Calculations with PBE in VASP are used to find at which thickness of a film with (100) faces the electron affinity of SiO2 (rutile) comes to 3.84 eV, within 0.01 eV. Before these calculations, all structures had been relaxed with PBEsol. The available settings are 6.3, 8.4, 10.5 and 12.6 Å. No other settings can be run.

A first calculation at 6.3 Å yields 4.04 eV. The first run was at an end of the available range, and the result came out too high. This leaves settings on one side only. The next choice is 8.4 Å, which gives 3.93 eV. The direction was right, the step too short. We continue to 10.5 Å and get 3.88 eV. That moved toward the target but fell short. At 12.6 Å, further on, the result is 3.84 eV. The result meets the target of 3.84 eV within the tolerance. The search ends after four runs.